## Adjusting the pressure to set the lattice parameter c of Pb2SeS (R-3m)

Using UPET 0.3.1 with PET-OMat-S, we search for the pressure at which the lattice parameter c of Pb2SeS (R-3m) comes to 20.82 Å within 0.03 Å. Runs can be carried out at 0, 1.5, 3 and 4.5 GPa but not in between or beyond these settings.

Our first run is at 0 GPa and gives 21.20 Å. So far the value is too high. Since pressure usually shortens the lattice parameters, the next run moves to the side that this points to, with 3 GPa, and gives 20.83 Å. This run meets the target. At 3 GPa we obtain 20.83 Å, and the search ends after two runs.